# Screening crystals that contain zinc by effective hole mass

The question is which of 9 crystals that contain zinc has an effective hole mass of 0.28 mₑ, to within 0.01 mₑ. The effective hole mass is calculated for one candidate at a time with GPAW at the rSCAN level.

From earlier work, the band gap is available for each of the candidates, and is collected in the following table.

| candidate | band gap (eV) |
|---|---|
| ZnSe (zinc blende) | 1.883 |
| MgZnO2 (P3m1) | 2.132 |
| ZnGaInTe4 (I-4) | 1.399 |
| MgZn2S3 (P3m1) | 2.902 |
| ZnTe (zinc blende) | 1.804 |
| ZnS (zinc blende) | 2.720 |
| MgZn2Se3 (P3m1) | 2.095 |
| MgZnSe2 (P3m1) | 2.289 |
| ZnCdTe2 (P3m1) | 1.214 |

Which candidate to try is decided with reference to crystals that contain zinc, for which earlier work shows that a larger band gap is mostly accompanied by a larger effective hole mass.

Starting with MgZnO2, one obtains an effective hole mass of 0.96 mₑ. This is too high, so a crystal with a smaller band gap is taken next: ZnGaInTe4, whose band gap is 1.399 eV. It gives 0.24 mₑ. As the result falls short of the target, the next candidate should have a larger band gap. ZnTe, with 1.804 eV, yields 0.22 mₑ. The result for ZnTe has moved away from the target, contrary to the rule of thumb, so the band gap is evidently not all that matters. The search continues nonetheless. As the result falls short of the target, the next candidate should have a larger band gap. ZnSe, with 1.883 eV, yields 0.28 mₑ. This is the crystal that was sought, and the search ends after four runs.